Among 11 films that contain chlorine, one with an ionisation energy of 7.3 eV, within 0.1 eV, is to be found. Candidates are calculated one by one with PBE+D3 in GPAW. The crystal structures used here had been relaxed beforehand with PBEsol. For each candidate, the band gap is available from earlier calculations, as listed here.

\begin{tabular}{lrrr}
\hline
candidate & crystal structure & film & band gap (eV) \\
\hline
BaCaH2Cl2(100) & – & 9 Å, Ca at the surface & 3.880 \\
BaHCl(100) & – & 9 Å, Ba at the surface & 3.602 \\
Cd2H2BrClO2(11-20) & P3m1 & 9.2 Å & 2.698 \\
Mg3H2Cl4(100) & I4/mmm & 3.6 Å & 4.075 \\
Na5Br2Cl3(100) & C2/m & 9.1 Å & 4.397 \\
BaPbH2Cl2(100) & – & 9 Å, Pb at the surface & 2.213 \\
ZnCl2(110) & I-42d & 5.8 Å & 4.356 \\
Mg2AsCl(11-20) & R3m & 4.4 Å & 1.811 \\
BaSrH2Cl2(100) & – & 9 Å, Sr at the surface & 3.979 \\
Ca2SbCl(11-20) & P3m1 & 9.2 Å & 1.310 \\
Cd2AsCl(11-20) & P3m1 & 4.4 Å & 1.834 \\
\hline
\end{tabular}

Earlier calculations on films that contain chlorine show that the ionisation energy mostly increases with the band gap. This rule, which we apply only to films that contain chlorine, guides the choice.

The first candidate is BaHCl(100), and its ionisation energy comes out as 4.9 eV.

Too low. We therefore choose ZnCl2(110), whose band gap is larger (4.356 eV), and find 7.3 eV.

Since this crystal meets the target, the search is finished after two runs.